Among 10 films with (001) faces, the aim was to find one with an electron affinity of 1.9 eV within 0.1 eV. The electron affinity was calculated for one candidate at a time with PBE+D3(BJ) in Quantum ESPRESSO. All crystal structures had been relaxed with PBEsol before these calculations. Values of the band gap from earlier calculations are given for all candidates in the table that follows.

| candidate | crystal structure | film | band gap (eV) |
|---|---|---|---|
| Li3Ag2Br5(001) | – | 14 Å, Ag at the surface | 1.1 |
| RbCl(001) | rock salt | 16.3 Å | 4.8 |
| RbSO2F(001) | P2_1/m | 6.8 Å | 4.5 |
| ZnP2(001) | – | 14 Å, P at the surface | 1.5 |
| Zn3SbP5(001) | – | 14 Å, Sb at the surface | 1.3 |
| SiGeO4(001) | P-42_1m | 16.7 Å | 1.1 |
| Li3Cu2Br5(001) | – | 14 Å, Cu at the surface | 0.8 |
| Na2Li3Br5(001) | – | 14 Å, Na at the surface | 4.7 |
| LiBr(001) | – | 14 Å, Li at the surface | 5.0 |
| SiO2(001) | rutile | 6.7 Å | 2.5 |

Earlier results for films with (001) faces showed that those with a larger band gap mostly had a smaller electron affinity. This guided the choice of candidates.

1. The first candidate was Zn3SbP5(001), for which the electron affinity came out as 3.1 eV.
2. Since the value exceeded the target, the next candidate had a larger band gap. This was SiO2(001) (2.5 eV), which gave 4.3 eV.
3. With SiO2(001), the value departed from the target, contrary to the guide. Since the band gap was evidently not the only influence, more candidates were tried. As the last result was too high, the search moved to a larger band gap and took LiBr(001) (5.0 eV), giving 1.6 eV.
4. Fitting a straight line to the last two points gave a band gap of roughly 4.7 eV for the target. The candidate nearest to this, Na2Li3Br5(001) (4.7 eV), gave 1.4 eV.
5. Contrary to the expected trend, Na2Li3Br5(001) gave a value further from the target, which showed that the band gap was not the sole factor. The search was continued. Since the value fell short of the target, the next candidate had a smaller band gap. This was RbSO2F(001) (4.5 eV), which gave 1.9 eV.

This value agreed with the target of 1.9 eV within the tolerance, and the crystal was taken as the one sought.